## Tuning the uniaxial stress of In3Sb2As (Imm2) by strain along [100] under uniaxial stress

For In3Sb2As (Imm2), the aim is a uniaxial stress of 0.754 GPa within 0.080 GPa, reached by varying the strain along [100] under uniaxial stress. The runs use MACE-MPA-0 in MACE. Runs can be carried out at -1.5, -0.75, +0.75 and +1.5 %, and at no other setting.

The first run, at -0.75 %, gives -0.386 GPa. Physical reasoning fixes the next step. The present value is too low, and more stretching needs more tensile stress, so the search continues with +1.5 %, giving 0.731 GPa. The target of 0.754 GPa is thereby met within the tolerance, and the search ends after two runs.